# Biaxial strain in the (100) plane as a route to a target volume per atom in H5C4SNO4 (P-1)

For H5C4SNO4 (P-1), we seek the biaxial strain in the (100) plane at which the volume per atom comes to 10.00 Å³ within 0.01 Å³, using rVV10 calculations in the unnamed plane-wave code. Calculations are available only at -1, 0, +1 and +2 %, so the answer must be chosen from these settings.

The first run, at −1 %, gives 9.87 Å³.
The value so far is too low. Since stretching a crystal usually gives it more volume, the next run uses +1 %, which gives 9.99 Å³.
The target of 10.00 Å³ is thereby reached within the tolerance, after two runs in total.